A crystal with a target band gap from a set of crystals that contain gallium

One candidate at a time, TPSSh calculations in VASP 6.6.1 give the band gap of 9 crystals that contain gallium, until one reaches 0.9 eV within 0.1 eV. The underlying structures come from a prior relaxation with r2SCAN.

The mean atomic mass of each candidate is already known:

```
candidate     structure  mean atomic mass (u)
AlGa2Sb2P          P3m1                 73.49
GaSb           wurtzite                 95.74
GaSb        zinc blende                 95.74
Ga2CdSiAs4        I-42m                 72.45
Ga2CdSnAs4        I-42m                 83.78
Ga2CdPbAs4        I-42m                 94.84
Ga2CdGeAs4        I-42m                 78.02
GaIn2Cu3O6         C2/m                 48.83
AlGa2As2P          P3m1                 57.87
```

In crystals that contain gallium, earlier results link a higher mean atomic mass mostly to a smaller band gap. This trend guides which candidate comes next. Ga2CdSnAs4 comes first and gives 0.4 eV. The result is too low. Next is Ga2CdSiAs4, whose mean atomic mass is lower (72.45 u), giving 1.1 eV. By a straight line through the two latest results, the target lies near a mean atomic mass of 75.69 u. AlGa2Sb2P, at 73.49 u, is nearest and gives 0.8 eV. This is within tolerance of the target, 0.9 eV, so this crystal is the one sought. The search took three runs.